Finding a wanted bulk modulus within crystals of three elements

The target was a bulk modulus of 38 GPa, within 6 GPa, among 12 crystals of three elements. Calculations used PET-OMat-S in UPET 0.3.1, one candidate at a time.

The volume per atom of each candidate was known from earlier calculations and is listed below.

```
candidate  structure  volume per atom (Å³)
Fe4TeS7           R3                 14.06
MnFeNi          Fmm2                 11.31
ZrHf5N6        P-3m1                 11.74
Hf2ZnC      P6_3/mmc                 16.54
Si2PbN4        I-42d                 12.07
Sc2TlBi3       P-6m2                 31.28
K4SeS           R-3m                 36.77
In3Au12Sb       Fmm2                 19.15
CaGeP2          P3m1                 26.69
CsCd4P3       P4/mmm                 27.05
Al5In3P8          Cm                 22.75
Fe8Co3Ni       Pm-3m                 13.62
```

Earlier data on crystals of three elements linked a larger volume per atom with a lower bulk modulus in most cases. This relation, limited to crystals of three elements, directed the search.

The first calculation, for K4SeS, returned 18 GPa.

Below target, so the search moved to a smaller volume per atom: Sc2TlBi3 (31.28 Å³) gave 33 GPa.

The match was found here, after two runs.